# Setting the birefringence of GeC (P6_3mc) by means of strain along [0001] under uniaxial stress

At which strain along [0001] under uniaxial stress does the birefringence of GeC (P6_3mc) come to 0.04, within 0.01? The search answers this with PBEsol calculations in the unnamed code. Calculations are available only at -4.5, -3, -1.5 and 0 %.

At -1.5 %, the first run gives 0.00. The target is higher than this. To learn which way to go, a second run is made at -3 %. It yields -0.04. The last two runs define a straight line. It meets the target at about 0.0 %. The next run is at 0 %, the nearest available setting, and gives 0.04. The result matches the target of 0.04 within the tolerance. No further run is needed.